### Selection among crystals of space group R-3m that contain tungsten by formation energy

From a set of 10 crystals of space group R-3m that contain tungsten, a crystal with a formation energy of 0.406 eV/atom is sought, with a tolerance of 0.040 eV/atom. The formation energy is computed for one candidate at a time using PBEsol in GPAW. Earlier calculations provide the volume per atom for every candidate, as summarised in the following table.

```
candidate,volume per atom (Å³)
FeW3,14.72
TaNbW2Mo4,15.87
W2N,11.91
AlWN2,9.08
WB2,9.06
NbW,16.95
VW,14.37
ZrWN2,10.72
TaW6Mo,15.85
W4Mo,15.63
```

Among crystals of space group R-3m that contain tungsten, a larger volume per atom has mostly been found together with a higher formation energy in earlier results, and the search is directed accordingly.

The first calculation is carried out for TaW6Mo and yields a formation energy of −0.055 eV/atom.

As the result is too low, a candidate with a larger volume per atom is taken next. For NbW (16.95 Å³), the calculation gives 0.426 eV/atom.

This crystal is therefore the one sought, and the search ends after two runs.